The search covers 14 sheets that contain selenium. The goal is a minimum direct gap of 0.5 eV within 0.1 eV, calculated for each candidate in turn with LDA in GPAW. For each candidate we already know the mean nearest-neighbour distance from previous calculations, as the table shows.

```
candidate,form,mean nearest-neighbour distance (Å)
Sn2SeS,single layer,2.61
WTeSe,4 layers,2.57
TaReSe4,single layer,2.50
MoSeS,2 layers,2.42
HgSnSe2,single layer,2.59
Bi2Te2Se,"parallel, Te over Se",3.02
Sc2Te2Se,single layer,2.73
Ga2SeS,"turned 180°, S over a hollow",2.38
Sc2Se3,single layer,2.60
GeSe,"turned 180°, Ge over a hollow",2.52
GeSb2Te3Se,single layer,2.87
HfSn2Se5S,single layer,2.61
WSeS,"turned 180°, S over W",2.43
SnSe,single layer,2.67
```

For sheets that contain selenium, previous calculations show that mean nearest-neighbour distance and minimum direct gap mostly move in opposite directions. A larger mean nearest-neighbour distance thus points to a smaller minimum direct gap, and we choose accordingly.

1. For Sn2SeS, the first candidate, you obtain 1.0 eV.
2. Since the value exceeds the target, GeSb2Te3Se comes next, with a larger mean nearest-neighbour distance of 2.87 Å. It gives 0.7 eV.
3. The value is too high. Next is Bi2Te2Se, whose mean nearest-neighbour distance of 3.02 Å is larger, and the result is 0.5 eV.

The value is close enough to 0.5 eV, so this crystal is the answer.